## Refractive index at 589 nm as a criterion for choosing among crystals that contain yttrium

The question considered here is which of 11 crystals that contain yttrium has a refractive index at 589 nm of 3.5, within 0.1. The refractive index at 589 nm is calculated for one candidate at a time with r2SCAN in VASP.

Listed below is the band gap of each candidate, as found in earlier calculations.

```
candidate,structure,band gap (eV)
YScC3N6,Cm,2.37
Y2TaNbO8,P2,4.03
LaYAl2O6,P-3m1,4.15
YCuS2,P-4m2,1.61
Y3AlN,Pm-3m,0.00
LaYO3,cubic perovskite,2.52
Lu5YAl2N2,I4/mmm,0.00
LuY2AlN,P4/mmm,0.00
Lu2YAlN,P4/mmm,0.00
LuYN2,P-3m1,0.40
YAlO3,cubic perovskite,3.42
```

For crystals that contain yttrium, previous results indicate that the refractive index at 589 nm is mostly lower where the band gap is larger. The choice of the next candidate is based on this trend. For YCuS2, the first candidate, the calculation yields 3.2. As the result falls short of the target, the next candidate should have a smaller band gap. Y3AlN, with 0.00 eV, gives 3.5. This value agrees with the target of 3.5 within the tolerance, so this crystal is the one sought.